### Finding a crystal with a chosen effective hole mass among crystals that contain silicon

Our task is to find, among 14 crystals that contain silicon, a crystal with an effective hole mass of 1.36 mₑ, within 0.07 mₑ. Each candidate gets its own PBE calculation in GPAW. The structures we start from come out of an earlier relaxation with PBEsol, not with the method used here.

Here is the minimum direct gap for each candidate, taken from earlier calculations.

| candidate | minimum direct gap (eV) |
|---|---|
| HfSi4C5 (I-4) | 1.97 |
| Si3SnO8 (Immm) | 3.35 |
| SiCO4 (P2_1) | 6.40 |
| HfSi2GeO8 (I-4m2) | 1.61 |
| HfSiSnO6 (P1) | 3.44 |
| TiSiC2 (P-4m2) | 0.44 |
| Zn4SiGeO8 (I-4) | 2.51 |
| ZrHfSi2O8 (I-4) | 4.56 |
| Si3CO8 (C2) | 5.96 |
| Ti2SiSnO8 (Pmmm) | 1.38 |
| SiSn3C4 (P-43m) | 1.77 |
| SiGeS4 (I-4) | 2.61 |
| Si2GeSnO8 (Immm) | 2.51 |
| HfSiC2 (Cm) | 0.90 |

Earlier results for crystals that contain silicon show that those with a larger minimum direct gap mostly have a larger effective hole mass. We use that to pick which candidate to try.

First up is SiGeS4. It comes out at 1.14 mₑ. Since we're below the target, we try Si3SnO8, with its larger minimum direct gap of 3.35 eV. It gives 1.35 mₑ. We hit the target with Si3SnO8, at 1.35 mₑ, after two runs.